**Finding the biaxial strain in the (0001) plane at which Na2PdC2 (P-3m1) reaches a target density**

Target: a density of 3.229 g/cm³ (tolerance 0.010 g/cm³) for Na2PdC2 (P-3m1), to be reached by adjusting the biaxial strain in the (0001) plane. Method WC, code SIESTA. The choice of setting is restricted to -1.2, 0, +1.2 and +2.4 %.

Starting at -1.2 % gives 3.308 g/cm³. The result so far is too high, and stretching a crystal usually lowers its density. This points to 0 %. Result: 3.233 g/cm³. This is within the tolerance, and the search ends after two runs.